# Screening crystals that contain arsenic by maximum zone-centre phonon frequency without LO shift

Question: which of 9 crystals that contain arsenic has a maximum zone-centre phonon frequency without LO shift of 457 cm⁻¹, within 10 cm⁻¹? The maximum zone-centre phonon frequency without LO shift is calculated one candidate at a time with PBEsol in VASP 6.6.1.

Known volumes per atom of the candidates, from earlier calculations:

```
candidate            volume per atom (Å³)
PtAs2 (Pa-3)                       17.849
AsO2 (C2/c)                        10.505
Al4As3P (R3m)                      22.285
MoSiAs (P4/nmm)                    15.106
AlIn5Sb3As3 (P3m1)                 30.408
NaAsF6 (Fm-3m)                     16.548
Ga5SbAs2P2 (Cm)                    22.614
Al2Ga2InAs5 (I-4m2)                23.831
Ga4AsP3 (P-43m)                    20.712
```

Among crystals that contain arsenic, a larger volume per atom has mostly gone with a lower maximum zone-centre phonon frequency without LO shift in earlier results. The search uses this to pick candidates.

Ga4AsP3 is calculated first and gives 350 cm⁻¹. The result is too low. Moving to a smaller volume per atom, PtAs2 at 17.849 Å³ gives 281 cm⁻¹. PtAs2 does not follow the trend in volume per atom and moves away from the target. Proceeding with the remaining candidates. To bring the value up, AsO2 is chosen for its smaller volume per atom (10.505 Å³). Result: 786 cm⁻¹. A straight line through the last two results puts the target at a volume per atom of about 15.290 Å³. Nearest remaining: MoSiAs (15.106 Å³), which gives 453 cm⁻¹. That is within the tolerance around the target of 457 cm⁻¹, so this crystal is the answer. The search took four runs.